Finding the pressure at which Mg3SbP (P3m1) has the minimum direct gap we want

Here is the question. At which pressure does the minimum direct gap of Mg3SbP (P3m1) reach 0.90 eV, within 0.01 eV? We answer it with PBEsol calculations in GPAW. There are runs at 0, 2, 4 and 6 GPa. Those are the only settings we can use.

First try: 4 GPa. That gives 0.86 eV. The result is too low. We need a second point to see the trend. At 0 GPa we get 0.74 eV. A linear estimate from the last two points puts the target near 5.3 GPa. We run at 6 GPa, the closest available setting. That gives 0.90 eV. This meets the target 0.90 eV within the tolerance. No more runs are needed.